This search concerns K2PdC2 (P-3m1): which biaxial strain in the (10-10) plane brings its minimum direct gap to 1.48 eV, within 0.01 eV? Each run is a calculation with r2SCAN in GPAW 26.7.0. The runs are restricted to the settings -2.25, -1.5, -0.75 and 0 %. Intermediate values cannot be computed.

The search begins at 0 %, with a result of 1.58 eV. The first value, obtained at the extreme setting, exceeds the target. Only one side is left open, and the next run, with -1.5 %, gives 1.48 eV. Since this is within the tolerance, the search is closed, having taken two runs in total.